# Biaxial strain in the (0001) plane required for a target band gap in Mg4SiGeO8 (P3m1)

At which biaxial strain in the (0001) plane does the band gap of Mg4SiGeO8 (P3m1) come to 3.81 eV, to within 0.01 eV? Calculations with PBE in VASP are used to find out. Runs are limited to -1.5, 0, +1.5 and +3 %.

Run 1 at -1.5 % gives 3.88 eV. The first run used a setting at one end of the range, and its result was too high. Only settings on one side of it remain, so 0 % is run next. It gives 3.81 eV. This is within the tolerance, and the search ends.